We set out to find which of 10 crystals that contain lutetium has a band gap of 1.16 eV, within 0.10 eV, calculating the band gap with r2SCAN in the unnamed code for one candidate at a time. The geometries entering these calculations come from an earlier relaxation with PBE. For each candidate we already had the mean atomic mass, as shown in the following table.

```
candidate   structure  mean atomic mass (u)
LuTaO4           Pnc2                    70
RbKLu2S4         C2/m                    75
LuScPt2Bi2        R3m                   171
LuZrAu3Pt          Cm                   175
LuTaO4             P1                    70
LuTaO4             C2                    70
LuTlTeSe          R3m                   146
LuYAl2O6       P4/mmm                    41
LuZrAu4          C2/m                   176
Lu2TaPO8           Cm                    57
```

Earlier results for crystals that contain lutetium show that those with a higher mean atomic mass mostly have a smaller band gap, and this was used to guide the choice of candidates.

We began with Lu2TaPO8 and obtained a band gap of 3.34 eV.

This is too high, so we turned next to a crystal with a higher mean atomic mass, namely LuTlTeSe, whose mean atomic mass is 146 u. It gave 1.20 eV.

That matches the target of 1.16 eV, and the search was complete.